### Step by step: matching a target longitudinal speed of sound among crystals of space group R-3m that contain ruthenium

Among 9 crystals of space group R-3m that contain ruthenium, we look for one whose longitudinal speed of sound comes to 6.0 km/s, allowing 0.1 km/s either way. We calculate the longitudinal speed of sound with SevenNet-l3i5 in SevenNet, one crystal at a time. Here are the candidates together with their volumes per atom, taken from earlier calculations.

```
candidate   volume per atom (Å³)
TiNbAl2Ru4                 14.57
Ru5Si4Ge                   12.97
CuRu3                      13.83
CoRuSi4                    13.92
Cu3Ru2                     13.02
NiRuGe4                    16.20
Al4NiRu                    16.00
Co3Ru4                     12.71
Al2Cu3Ru3                  13.58
```

When we choose among the candidates, a pattern from earlier results helps. In crystals of space group R-3m that contain ruthenium, those with a larger volume per atom mostly have a lower longitudinal speed of sound.

We start with TiNbAl2Ru4, whose longitudinal speed of sound comes out as 5.8 km/s.

Too low, so next comes CoRuSi4 with a smaller volume per atom of 13.92 Å³, giving 5.8 km/s.

Too low. So the next pick has a smaller volume per atom. CuRu3, with 13.83 Å³, gives 6.1 km/s.

This falls within the tolerance, so the search is complete after three runs, and this crystal is our answer.